**Finding a target minimum direct gap among crystals of space group P3m1**

We search among 9 crystals of space group P3m1 for one with a minimum direct gap of 1.77 eV within 0.10 eV, computing one candidate after the other with GLLB-SC in GPAW 26.7.0. Before these calculations, PBE relaxes the crystal structures. The candidates and their known mean atomic masses:

| candidate | mean atomic mass (u) |
|---|---|
| AlIn2P3 | 58.3 |
| Mg3Se2S | 43.8 |
| ZrSiC2 | 35.8 |
| Al2InN3 | 35.1 |
| Pb8Te3Se4S | 149.3 |
| Zn2CdHg3S6 | 86.4 |
| Al2Ga3BN6 | 29.8 |
| Zn5Hg3S8 | 74.1 |
| Zn2Hg3PbS6 | 94.3 |

For crystals of space group P3m1, earlier results link a higher mean atomic mass mostly to a smaller minimum direct gap. We pick candidates with this in mind.

1. The search begins with Zn2Hg3PbS6 and obtains 1.10 eV.
2. We need a lower mean atomic mass and take Zn5Hg3S8, with 74.1 u. It returns 1.33 eV.
3. Fitting a straight line to the last two results places the target at a mean atomic mass of about 35.5 u. ZrSiC2, at 35.8 u, is the closest of those left, and its result is 1.78 eV.

That matches the target 1.77 eV within the tolerance, and the search stops at this crystal after three runs.